**Searching crystals that contain silver for a target volume per atom**

Among 10 crystals that contain silver, we looked for a volume per atom of 15.8 Å³, within 0.2 Å³. The volume per atom was computed with PBE in CP2K for one candidate at a time. Below, the candidates are listed with their known mean atomic mass.

| candidate | mean atomic mass (u) |
|---|---|
| Ta2CuAgO6 (R32) | 62.9 |
| AgAuPd6Sn4 (P-3m1) | 118.2 |
| NbAg2BiO6 (R3) | 61.4 |
| CuAgO (half-Heusler) | 62.5 |
| MgAg (CsCl type) | 66.1 |
| AlCo2Ag (P4/mmm) | 63.2 |
| In5Ag4AuSn2 (Cm) | 120.0 |
| In2Ni3Ag (I4mm) | 85.6 |
| LuAgO2 (R-3m) | 78.7 |
| AgF (rock salt) | 63.4 |

The choice of candidates followed a trend from earlier results for crystals that contain silver. In these, the mean atomic mass and the volume per atom mostly rise together.

1. Ta2CuAgO6 was calculated first. It gives 11.7 Å³.
2. The value is too low. The next candidate, LuAgO2, has a higher mean atomic mass of 78.7 u and gives 16.1 Å³.
3. The value is too high. The next candidate, MgAg, has a lower mean atomic mass of 66.1 u and gives 18.8 Å³.
4. MgAg does not follow the rule of thumb, since its result lies further from the target. The mean atomic mass is not the only factor. To lower the result, we chose AlCo2Ag, whose mean atomic mass is lower (63.2 u). This gives 13.3 Å³.
5. The result falls short of the target. AgF, with its higher mean atomic mass of 63.4 u, gives 15.9 Å³.

It is therefore the crystal we were looking for. The search took five runs.